To see where the volume per atom of Al2Ga5SbAs6 (R3m) comes to 21.63 Å³ within 0.10 Å³, I varied the pressure and calculated each case with GFN1-xTB in tblite. Runs are possible only at 0, 2, 4, 6 and 8 GPa.

My first run, at 0 GPa, gave 23.99 Å³. The last result was too high, and since pressure lowers the volume per atom, 4 GPa was the sensible next setting. That run gave 22.61 Å³. The last two runs, joined by a straight line, point to about 6.8 GPa. I went with 6 GPa, the closest I could do, which gave 22.08 Å³. A linear estimate from the two latest runs gives about 7.7 GPa. The nearest available setting is 8 GPa, and there the result was 21.62 Å³. This meets the target of 21.63 Å³ within the tolerance, and I ended the search after four runs.

The table below collects the runs described above, in the order in which I made them.

```
pressure (GPa),volume per atom (Å³)
0,23.99
4,22.61
6,22.08
8,21.62
```